Task: find the thickness of a film with (311) faces at which Mo (bcc) has a mean nearest-neighbour distance of 2.5629 Å (tolerance 0.0030 Å). Method: PBEsol, in GPAW 26.7.0. The admissible settings are 3.8, 4.7, 5.7 and 6.6 Å, and no others.

The first run is at 5.7 Å and gives 2.5572 Å. Since the value is too low and one run cannot show the direction, the next run is at 3.8 Å. It gives 2.3935 Å. The step moved away from the target. Reversing, to 6.6 Å, gives 2.5648 Å. The result lies within the tolerance around the target 2.5629 Å. The search stops after three runs.